# Exercise: finding a wanted bulk modulus among crystals of space group R3m

The task is to find, among 10 crystals of space group R3m, a crystal with a bulk modulus of 62 GPa, within 1 GPa. The bulk modulus is computed for one candidate after another, using PET-MAD-S 1.6+D3(BJ) in UPET. For each candidate, the mean nearest-neighbour distance is known from earlier work. We list them here.

```
candidate   mean nearest-neighbour distance (Å)
SiSnC2                                     1.95
Zn2Hg2SeS3                                 2.43
Hg2TeSe                                    2.71
CdHg4Te5                                   2.82
Cd2TeSe                                    2.69
Zn2TeSe                                    2.49
Ga5SbAs4                                   2.46
ZnHgSeS                                    2.44
AlIn4Sb2P3                                 2.54
GaInS2                                     2.43
```

Among crystals of space group R3m, a larger mean nearest-neighbour distance mostly goes with a lower bulk modulus. This is known from earlier results. It helps us choose the next candidate.

A first calculation for Zn2TeSe yields a bulk modulus of 55 GPa. The result falls short of the target. The next candidate should have a smaller mean nearest-neighbour distance. We take ZnHgSeS, whose mean nearest-neighbour distance is 2.44 Å, and obtain 59 GPa. We are below the target. We therefore move to a smaller mean nearest-neighbour distance. The candidate Zn2Hg2SeS3 has 2.43 Å and gives 63 GPa. The result agrees with the target 62 GPa within the tolerance. The search ends with this crystal after three runs.